### Finding the number of layers that gives SnO2 (P6_3mc) the wanted minimum direct gap

Using r2SCAN+D3(BJ) in VASP, I search for the number of layers at which the minimum direct gap of SnO2 (P6_3mc) equals 2.908 eV, within 0.070 eV. The settings at which I am able to carry out runs are 1, 2, 3 and 5 layers.

I start with a run at 2 layers and obtain 3.283 eV. The value is too high. With only one run I cannot tell in which direction to move, so I try 5 layers next and obtain 2.583 eV. Somewhere between 2 layers and 5 layers the target must be reached, so I run 3 layers next. The result is 2.956 eV. That is close enough to the target of 2.908 eV, and I stop after three runs.

To close, I list the runs described above in the table below, kept in the order in which I ran them.

```
layers	minimum direct gap (eV)
2	3.283
5	2.583
3	2.956
```